Which of 12 crystals of space group I4/mmm that contain ruthenium had a product of resistivity and mean free path of 8.95 ×10⁻¹⁶ Ω m², within 0.40 ×10⁻¹⁶ Ω m²? The product of resistivity and mean free path was calculated for one candidate at a time with r2SCAN in the unnamed code.

Earlier calculations had already given the volume per atom of each candidate, as listed below.

```
candidate  volume per atom (Å³)
Ta2PtRu                   15.92
Ta2AgRu                   16.29
HfRu2Si2                  15.33
Nb2CuRu                   15.22
PtRhRu2                   13.96
NbRu2                     15.14
LaRu2Si2                  17.88
BaRu2P2                   19.93
LuRu2Si2                  16.12
Al3Ru2                    13.52
Cu2Ru                     12.28
Ta2AlRu                   16.04
```

This rule held for crystals of space group I4/mmm that contain ruthenium in earlier results: those with a larger volume per atom mostly had a larger product of resistivity and mean free path. It shaped the order of the search.

The calculation for Ta2AlRu, the first candidate, gave 7.56 ×10⁻¹⁶ Ω m². Too low, and the search moved to a larger volume per atom, choosing Ta2AgRu (16.29 Å³), which gave 8.71 ×10⁻¹⁶ Ω m². The match was close enough to 8.95 ×10⁻¹⁶ Ω m², and the search among the crystals ended with this one.